## Which of the films with (110) faces has the wanted electron affinity

The target is an electron affinity of 1.7 eV, within 0.1 eV. There are 10 films with (110) faces to choose from. Candidates are calculated one by one, using PBE in VASP. Before these calculations, the structures were relaxed. The method for that step was PBEsol. The band gap of every candidate is known from earlier calculations. Here they are.

```
candidate,crystal structure,film,band gap (eV)
Mg2CdO3(110),I4/mmm,6.7 Å,1.453
BaSrTe2(110),–,"9 Å, Ba at the surface",1.530
Sc2Si2O7(110),C2/m,15.2 Å,4.122
ZnGeP2(110),I-42d,3.8 Å,1.308
Rb2Se3(110),Cmc2_1,18.7 Å,0.850
SnSeS(110),Imma,5.3 Å,1.021
ScAlGaN3(110),I4mm,6.5 Å,1.484
CaCl2(110),fluorite,7.0 Å,4.289
Pb5Te4Se(110),I4/mmm,12.8 Å,0.933
AlP(110),–,"10 Å, P at the surface",1.001
```

The choice is guided by earlier results. In films with (110) faces, the band gap and the electron affinity mostly move in opposite directions. A larger band gap points to a smaller electron affinity. Start with ZnGeP2(110). The calculation gives 4.4 eV. The result is above the target. A crystal with a larger band gap is needed. CaCl2(110) has a band gap of 4.289 eV, and it gives 1.7 eV. The value lies within the tolerance. The crystal we wanted has been found.